Which biaxial strain in the (0001) plane brings the minimum direct gap of CuScO2 (P6_3/mmc) to 2.326 eV, within 0.007 eV? PBEsol calculations in VASP 6.6.1 give the answer. Runs are possible only at -3, -2, -1 and 0 %.

The search starts at 0 %, which gives 2.345 eV.

Because the first run already sits at the end of the available range and its result is too high, the search continues on the one remaining side with −2 %, which yields 2.266 eV.

Since the results at −2 % and 0 % bracket the target, −1 % is tried next and gives 2.310 eV.

No setting meets the target 2.326 eV. The neighbouring settings −1 % and 0 % bracket it without either result falling within tolerance, and −1 % comes closest with 2.310 eV. Linear interpolation between them puts the target near −0.5 %.

In order of execution, the runs described above were:

```
strain (%),minimum direct gap (eV)
0,2.345
-2,2.266
-1,2.310
```